Here we search for the share of Al replaced by Ga that brings the film height of Al2TeSe (single layer) to 4.858 Å within 0.007 Å, using PET-OMAD-S in UPET. Only 0, 25, 50, 75 and 100 % can be chosen as settings for a run.

At 0 %, the starting point, the result is 5.003 Å. With the first run at one end of the range giving too high a value, the search can only continue toward the other end. The next step is 25 %, which yields 4.997 Å. The last step went the right way but not far enough, so we go further, to 50 %. This gives 4.937 Å. From the last two runs, a straight line suggests 83 %. We take the nearest available setting, 75 %, and obtain 4.924 Å. The direction was right, the step too short. At 100 %, further on, the result is 4.859 Å. Since this lies within the tolerance, we stop here.

The table below lists every run described above, in the order in which it was made.

| share replaced (%) | height (Å) |
|---|---|
| 0 | 5.003 |
| 25 | 4.997 |
| 50 | 4.937 |
| 75 | 4.924 |
| 100 | 4.859 |